At which strain along [100] under uniaxial stress does the density of Si2GeSnO8 (Cmm2) reach 5.45 g/cm³, within 0.01 g/cm³? Calculations with PBEsol in Quantum ESPRESSO answer this. Values are available at 0, +1.2, +2.4 and +3.6 %. Other settings have no entries.

First run: at 0 %, 5.61 g/cm³. So far the result is too high. We know that stretching a crystal usually lowers its density. This points to +2.4 %, which gives 5.50 g/cm³.

The last two runs give a linear estimate of about +3.5 %. The next run is at +3.6 %, the nearest available setting. It gives 5.45 g/cm³. The target is met within the tolerance. The search ends after three runs.